Let's search 12 crystals of space group C2/m for one whose volume per atom comes to 11.03 Å³, within 0.30 Å³, calculating one candidate at a time with PBEsol in VASP.

Each candidate comes with a known mean atomic mass:

| candidate | mean atomic mass (u) |
|---|---|
| Pt3Sn4 | 151.44 |
| Sr2ZrHfO6 | 54.09 |
| ZrTaC2 | 74.05 |
| In3Cu5O4 | 60.52 |
| Hf3As2 | 137.06 |
| Zr2Hf5C7 | 82.78 |
| HfTi2MoC4 | 52.28 |
| Co3Ni8Pt | 70.12 |
| Hf3SnO8 | 65.18 |
| FeAgO2 | 48.93 |
| Hf3C2N | 95.58 |
| Ag2Pd | 107.39 |

Going by earlier results for crystals of space group C2/m, those whose mean atomic mass is higher mostly have a volume per atom that is larger. That steers the next pick.

Starting with Sr2ZrHfO6, we get a volume per atom of 13.60 Å³. The value is too high. A crystal with a lower mean atomic mass is taken next, FeAgO2 (48.93 u), and gives 11.08 Å³. That matches 11.03 Å³, so the search ends here after two runs.